Searching crystals of space group R-3m for the desired mean nearest-neighbour distance

Among 14 crystals of space group R-3m, the one with a mean nearest-neighbour distance of 2.12 Å, within 0.03 Å, was sought by calculating one candidate after another with SevenNet-0 in SevenNet 0.13.0. For every candidate, the table below gives the mean atomic mass, which was known beforehand.

```
candidate	mean atomic mass (u)
Rb2PbSeSO6	53
Ni3Pb2S2	94
AuPt	196
Ba2Ga2HgO6	65
ZrHfC2	73
Na2Ti3Cl8	36
Sr3Ta2O8	58
NaLiP2F12	20
Zr2Ta3	145
MnCo	57
AlAuO2	64
Fe2Co3Pt3	109
In2PTe	97
Cd2SeO	80
```

The choice of candidates was guided by a trend seen earlier for crystals of space group R-3m: where the mean atomic mass is higher, the mean nearest-neighbour distance is mostly larger as well.

For Rb2PbSeSO6, the first candidate, the calculated mean nearest-neighbour distance is 1.99 Å. To raise the value, the search moves to a higher mean atomic mass and takes Ba2Ga2HgO6 (65 u), which gives 2.01 Å. The two most recent results, joined by a straight line, point to a mean atomic mass near 131 u, and Zr2Ta3, with 145 u the closest of those left, gives 2.82 Å. Drawing a straight line through the last two points gives a mean atomic mass of roughly 76 u for the target, and the nearest remaining candidate, ZrHfC2 (73 u), yields 2.34 Å. Taken together, the results so far and the rule guiding the search place the sought crystal at a mean atomic mass between 65 u and 73 u. None of the untried candidates falls in that interval, so the search ends here without a match. The nearest result was that of Ba2Ga2HgO6, at 2.01 Å.